The task is to find the strain along [110] under uniaxial stress at which AlN (rock salt) has a density of 4.213 g/cm³, to within 0.004 g/cm³. The calculations use HSE06 in VASP 6.6.1. We can only run the calculation at the following settings: -3, -2, -1 and 0 %.

We start at -3 % and obtain 4.244 g/cm³. At this point the value is too high. Recall that stretching a crystal usually lowers its density. Following this, we move to -2 %, which gives 4.215 g/cm³. This matches the target of 4.213 g/cm³ within the tolerance, so the search stops after two runs.